Searching among crystals of three elements for a given maximum zone-centre phonon frequency without LO shift

The task is to find, among 13 crystals of three elements, a crystal with a maximum zone-centre phonon frequency without LO shift of 742.81 cm⁻¹, to within 30.00 cm⁻¹. Each candidate is calculated separately with PBE in VASP. Each candidate comes with a known mean atomic mass, as listed here.

```
candidate                   mean atomic mass (u)
MnAuSb (half-Heusler)                     124.56
CaZrO3 (cubic perovskite)                  35.86
Ga2SbAs (P3m1)                             84.03
Y2Ti2O7 (Fd-3m)                            35.05
MgZn3O4 (Amm2)                             35.56
CaZn3Se4 (Amm2)                            69.01
NaAg3Cl4 (P-43m)                           61.05
InH2F (P4/mmm)                             33.96
Ga3AsP2 (P3m1)                             57.67
Mg3ZnO4 (Cm)                               25.29
MgZnO2 (R3m)                               30.42
RbSnBr3 (cubic perovskite)                 88.78
NbVO5 (Pmn2_1)                             31.98
```

A trend from earlier results guides the choice. Among crystals of three elements, those whose mean atomic mass is higher mostly have a maximum zone-centre phonon frequency without LO shift that is lower. First in line is CaZn3Se4. The calculated maximum zone-centre phonon frequency without LO shift is 253.16 cm⁻¹. We are below the target, so the next crystal should have a lower mean atomic mass. InH2F fits, with 33.96 u, and gives 1578.17 cm⁻¹. A linear estimate from the last two results points to a mean atomic mass of about 56.06 u. Among the remaining crystals, Ga3AsP2 is closest at 57.67 u, and it yields 354.17 cm⁻¹. The value is below the target. We therefore choose Y2Ti2O7, which has a lower mean atomic mass of 35.05 u, and obtain 748.43 cm⁻¹. That value is near enough to the target, and we stop here with this crystal.